Using PET-MAD-S 1.6 in UPET 0.3.1, we looked for the biaxial strain in the (001) plane at which the strain normal to the plane of CoNi2IrSi4 (Pm) comes to 1.00 %, allowing a deviation of 0.20 %. Calculations are available only at -2.4, -1.2, +1.2 and +2.4 %, so the answer is limited to these settings.

We started at +2.4 %, which gives -2.21 %.

So far the result is too low. Because a crystal that is stretched in a plane usually gets thinner across it, the search continued with -1.2 % and obtained 1.05 %. With this the target of 1.00 % is met within the tolerance, and the search is complete.